Of 9 crystals of space group P4/mmm that contain oxygen, which reaches a band gap of 1.8 eV, within 0.1 eV? Calculations with PW91 in PySCF 2.15.1 answer this, one candidate at a time. The crystal structures had been relaxed with PBE before these calculations. The following table gives the known mean atomic mass of each candidate.

\begin{tabular}{lr}
\hline
candidate & mean atomic mass (u) \\
\hline
Sr2MnPtO6 & 52.1 \\
LaAl2BiO6 & 49.8 \\
TiSnPb2O6 & 67.7 \\
Ca2TiSnO6 & 34.3 \\
Sr2NbBiO6 & 57.3 \\
Ti2SnPbO6 & 51.8 \\
Sr2ScNbO6 & 40.9 \\
LaLuAl2O6 & 46.4 \\
Sr2FePtO6 & 52.2 \\
\hline
\end{tabular}

Within crystals of space group P4/mmm that contain oxygen, earlier results show mean atomic mass and band gap mostly moving in opposite directions, a higher mean atomic mass with a smaller band gap. This guides the search.

1. First candidate: Sr2FePtO6. Its band gap comes out as 0.0 eV.
2. The result lies below the target, so Ca2TiSnO6 is tried next, as its mean atomic mass is lower (34.3 u). It gives 1.8 eV.

This meets the target within the tolerance, so the search ends here with this crystal.